**Tuning the density of ZnS (P6_3mc) through the biaxial strain in the (0001) plane**

We now ask at which biaxial strain in the (0001) plane the density of ZnS (P6_3mc) reaches 4.066 g/cm³, to within 0.010 g/cm³, and we answer this with calculations using PET-OMat-S in UPET. We should keep in mind that runs are possible only at -1.2, 0, +1.2 and +2.4 %.

The first run, at 0 %, gives 4.003 g/cm³. We know that stretching a crystal usually lowers its density. With the current value too low, this points us toward −1.2 %, and the run there gives 4.073 g/cm³. This meets the target of 4.066 g/cm³ within the tolerance, which brings the search to an end.